Matching a required band gap within crystals that contain nitrogen

For 10 crystals that contain nitrogen I look for a band gap of 4.36 eV, allowing 0.10 eV. The band gap is calculated in GPAW 26.7.0 with PBE0@PBE, one candidate after another. The structures used here had been relaxed beforehand with PBEsol, not with the method of the calculations themselves.

Known beforehand is the mean atomic mass of each candidate. It is listed here.

\begin{tabular}{lrr}
\hline
candidate & structure & mean atomic mass (u) \\
\hline
CsYCdN2 & P-4m2 & 72 \\
Hf3Ge3N8 & Pm & 62 \\
Sr2ZnN2 & I4/mmm & 54 \\
AlGa2N3 & P6\_3mc & 35 \\
HfSi2N4 & P2\_1/m & 42 \\
GaIn2BN4 & Pm & 46 \\
YAl3N4 & P3m1 & 28 \\
Al2In5N7 & C2 & 52 \\
Al2GaN3 & I4/mmm & 28 \\
Si3N4 & Fd-3m & 20 \\
\hline
\end{tabular}

For crystals that contain nitrogen, earlier results show that a smaller band gap mostly comes with a higher mean atomic mass. This guides my choice among the candidates.

Beginning with Si3N4, I get 5.41 eV.

To bring the value down I take AlGa2N3, whose mean atomic mass of 35 u is higher. It yields 4.50 eV.

The linear estimate through the last two points is a mean atomic mass of 37 u. The nearest candidate still open is HfSi2N4, with 42 u. The result is 4.30 eV.

This crystal meets the target of 4.36 eV, so the search ends here.